### Finding the biaxial strain in the (0001) plane that gives TaVSe4 (P-6m2) a set maximum atomic spin moment

Using PBE+rVV10L in VASP 6.6.1, we searched for the biaxial strain in the (0001) plane giving a maximum atomic spin moment of 0.87 μB for TaVSe4 (P-6m2), to within 0.01 μB. The structures had been relaxed beforehand with PBE+D3(BJ). The available runs covered -1.6, -0.8, 0, +0.8 and +1.6 % and no other settings.

Starting at 0 %, we obtained 0.85 μB. Too low, with no direction known from one run: the next run was at −1.6 % and gave 0.81 μB.

A linear estimate from the last two runs put the target near +0.80 %, so we ran at +0.8 %, the closest setting available. It gave 0.87 μB. This met the target of 0.87 μB within the tolerance after three runs in total.